At which pressure does the minimum direct gap of H2C4SN (P2_1/c) reach 2.70 eV, within 0.01 eV? Calculations with LDA in SIESTA 5.4.2 answer this. The structures were relaxed with a different method, r2SCAN+D3(BJ), before these calculations. Runs can only be done at 0, 2, 4 and 6 GPa.

The search starts at 0 GPa. The result is 2.83 eV.

An end setting was tried first, and the value it gave lies above the target. The remaining candidates are therefore all on one side. 2 GPa is next and yields 2.70 eV. This is within the tolerance. The search is complete.